Matching a wanted maximum zone-centre phonon frequency without LO shift within crystals of space group P-6m2

Which of these 12 crystals of space group P-6m2 has a maximum zone-centre phonon frequency without LO shift of 746.24 cm⁻¹, within 20.00 cm⁻¹? The maximum zone-centre phonon frequency without LO shift is calculated for one candidate at a time with SevenNet-l3i5 in SevenNet 0.13.0. For reference, the table below gives the bulk modulus of the candidates, taken from earlier calculations.

| candidate | bulk modulus (GPa) |
|---|---|
| Mo2GeC | 196.78 |
| TiNb2CN2 | 238.79 |
| Al3Cu5 | 119.74 |
| Al2Co3Ru3 | 211.17 |
| ZnCr4GeC2 | 150.08 |
| AgAu2Pd | 145.08 |
| HfPd4Ge | 146.64 |
| ZrHfN2 | 268.28 |
| FeCo2Ni | 430.82 |
| VMo2C3 | 348.20 |
| Ni2Pd | 194.66 |
| SrMg4Ti | 30.72 |

The choice is guided by earlier results for crystals of space group P-6m2. There, crystals with a higher bulk modulus mostly had a higher maximum zone-centre phonon frequency without LO shift.

The first candidate is HfPd4Ge. Its maximum zone-centre phonon frequency without LO shift comes out at 196.84 cm⁻¹.

That is below the target. A crystal with a higher bulk modulus should help, so VMo2C3 (348.20 GPa) is next, giving 745.81 cm⁻¹.

Found it after two runs. The search ends.